For Ge2SiN4 (R3m), the aim is a band gap of 1.396 eV, within 0.040 eV, and the biaxial strain in the (11-20) plane needed for it is sought through calculations with PBEsol in Quantum ESPRESSO 7.5. Runs could be performed at 0, +1.5, +3 and +4.5 % and at no other settings.

To begin with, a run at 0 % gives 1.900 eV. With the first run placed at the extreme end of the range and its result too high, the search could only move in one direction. +1.5 % was therefore tried next, giving 1.695 eV. A straight line through the last two runs reaches the target at about +3.7 %. The nearest available setting is +3 %, which gives 1.496 eV. Although the last step moved in the right direction, it fell short, and a run further on at +4.5 % gives 1.284 eV. No setting met the target. The neighbouring settings +3 % and +4.5 % bracket the target of 1.396 eV, but neither result falls within the tolerance. The closer of the two is +3 %, with 1.496 eV, and a straight line between the two results reaches the target at about +3.7 %.

For reference, the following table gathers every run described above in the sequence in which it was made.

```
strain (%)  band gap (eV)
0                   1.900
1.5                 1.695
3                   1.496
4.5                 1.284
```